### In (I4/mmm): biaxial strain in the (110) plane required for a given Drude plasma energy

This search determined the biaxial strain in the (110) plane at which the Drude plasma energy of In (I4/mmm) equalled 10.655 eV within 0.003 eV, using PBE in FLEUR MaX-R8.1. Structural relaxation had been carried out earlier with a different method, PBEsol. Only the settings 0, +0.5, +1 and +1.5 % were open to calculation.

Starting at 0 %, the calculation returned 10.748 eV. The value from the first run was too high, and that run had already used a setting at the limit of the range. This left settings on one side only. The run with +0.5 % gave 10.665 eV. The last step had gone the right way but not far enough, so the next run was made further on, at +1.5 %. It gave 10.568 eV. The runs at +0.5 % and +1.5 % enclosed the target. A run at +1 %, lying between them, gave 10.649 eV. The results for the neighbouring settings +0.5 % and +1 % lay on either side of 10.655 eV, and both were outside the tolerance. The closest was 10.649 eV, obtained with +1 %. Interpolating linearly between the two results gave about +0.81 % for the target.